Calculations with r2SCAN in the unnamed code are used to answer one question: at which pressure does W2CO (Cc) reach a lattice parameter c of 5.8424 Å, within 0.0009 Å? Not every setting can be computed. The runs are limited to 0, 2, 4 and 6 GPa.

We start at 0 GPa. The result is 5.8549 Å. Here the result is too high. Since pressure usually shortens the lattice parameters, we can tell where to look rather than guess. The next run uses 2 GPa, and it yields 5.8470 Å.

Drawing a straight line through the last two results, we expect the target near 3.2 GPa. We run at 4 GPa, the closest setting available, and obtain 5.8424 Å. We are now within the tolerance, and the search is complete.